**Search among crystals of space group Imm2 for a target shear modulus**

Among 13 crystals of space group Imm2, a crystal with a shear modulus of 43 GPa, within 4 GPa, is sought. Calculations with PET-MAD-S 1.6 in UPET 0.3.1 are carried out for one candidate after another. Values of the volume per atom from earlier calculations are given below for all candidates.

| candidate | volume per atom (Å³) |
|---|---|
| ZnCdHgTe3 | 32.935 |
| In4Cu4Se5S3 | 23.246 |
| Al2Ga2InAs5 | 23.923 |
| Cu2GeTe3 | 26.878 |
| Al3SbAsP | 24.133 |
| ScHfW2Mo2 | 18.204 |
| Si4SnC | 18.375 |
| Al2CuAg | 14.995 |
| AlW2Mo | 15.570 |
| Ga2InAsP2 | 22.807 |
| GaInTeS2 | 28.768 |
| TiNb3N4 | 10.622 |
| GeSn5Pb4 | 36.556 |

Among crystals of space group Imm2, a larger volume per atom has mostly been found together with a lower shear modulus in earlier results, and the selection was guided accordingly.

For the first candidate, In4Cu4Se5S3, a value of 22 GPa is found.

Since the value is too low, a candidate with a smaller volume per atom is chosen. Si4SnC (18.375 Å³) gives 58 GPa.

Since the value is too high, a candidate with a larger volume per atom is chosen. Ga2InAsP2 (22.807 Å³) gives 40 GPa.

The search ends with Ga2InAsP2, which gives 40 GPa. Three runs were needed.